Which pressure gives HfSe2 (CdI2 type) a lattice parameter c of 5.88 Å? A result within 0.02 Å counts as a hit. Runs are made with r2SCAN+rVV10 in the unnamed plane-wave code. The runs are limited to 0, 1, 2, 3 and 4 GPa.

The first setting tried is 0 GPa. It yields 6.21 Å. Our value is too high. It is known that pressure usually shortens the lattice parameters. This points to 2 GPa as the next setting. With 2 GPa, the value is 6.00 Å.

By a straight line through the last two points, the target lies at about 3.1 GPa. We run at 3 GPa, the nearest setting. This gives 5.93 Å. A straight line through the last two runs reaches the target at about 3.7 GPa. The nearest available setting is 4 GPa. It gives 5.88 Å. The result agrees with 5.88 Å within the tolerance. The search ends after four runs.